This search finds the strain along [010] under uniaxial stress that gives Co2W2CS (Pmn2_1) a mean nearest-neighbour distance of 2.051 Å, within 0.001 Å. Each run is a PBE calculation in VASP 6.6.1. Only the settings 0, +1, +2 and +3 % can be computed.

The first run, at 0 %, gives 2.031 Å. So far the result is too low. Because stretching a crystal usually moves its atoms apart, the search moves to +1 %. The result there is 2.042 Å. The linear estimate from the last two runs is about +1.8 %. The closest setting available is +2 %, which gives 2.052 Å. The value falls within the tolerance, and no further runs are needed.